The aim here is to find the strain along [11-20] under uniaxial stress at which SnSeS (P3m1) has a mean nearest-neighbour distance of 2.6285 Å, within 0.0010 Å, using PBE+D3(BJ) calculations in VASP. Only the settings 0, +1.2, +2.4 and +3.6 % are available for runs in this workflow.

We start at +1.2 %, which gives 2.6366 Å.

The result exceeds the target. To establish the direction, a further run is made at +2.4 %, returning 2.6291 Å. This lies within the tolerance, so the search ends.